Among 11 crystals of space group P-3m1, we seek one whose effective hole mass equals 1.202 mₑ within 0.050 mₑ, evaluating the candidates one after another with PBE+D3(BJ) in the unnamed code.

The candidates and their minimum direct gaps, known from earlier calculations, are listed below.

| candidate | minimum direct gap (eV) |
|---|---|
| Sn3Se2S4 | 0.918 |
| GaInSe2 | 0.419 |
| Lu2SeS2 | 1.879 |
| W2Te3Se | 0.647 |
| Y2SeS2 | 1.913 |
| PtSnS4 | 1.296 |
| Sc2SeS2 | 1.578 |
| Al2SeS2 | 0.471 |
| WMoO4 | 1.226 |
| W2TeSe3 | 0.951 |
| In2SeS | 0.555 |

The choice of candidates was guided by earlier results for crystals of space group P-3m1, in which a larger minimum direct gap mostly came with a larger effective hole mass.

The search starts with Y2SeS2, for which the effective hole mass is 1.360 mₑ. This is too high, so a crystal with a smaller minimum direct gap comes next: Sc2SeS2, whose minimum direct gap is 1.578 eV. It gives 1.172 mₑ. The search thus ends with this crystal as the one that was sought.